# Finding the share of Ga replaced by In that gives GaP (zinc blende) a target band gap

The task is to find the share of Ga replaced by In at which GaP (zinc blende) has a band gap of 0.694 eV, within 0.040 eV. Calculations with PW91 in FLEUR provide the answer. The crystal structures were relaxed with PBEsol before these calculations. Only the settings 0, 25, 50, 75 and 100 % are available for runs.

The first run, at 100 %, gives 0.612 eV. Since the first run sits at an end of the available range and falls short of the target, the search continues on the one side that is left. The next run uses 50 % and gives 0.947 eV. With the target bracketed by 50 % and 100 %, you choose 75 % between them and obtain 0.807 eV. The target of 0.694 eV lies between the results for 75 % and 100 %, which are neighbours among the available settings. Neither result falls within the tolerance, so the search ends without a match. The closest is 100 % with 0.612 eV, and linear interpolation puts the target at about 89 %.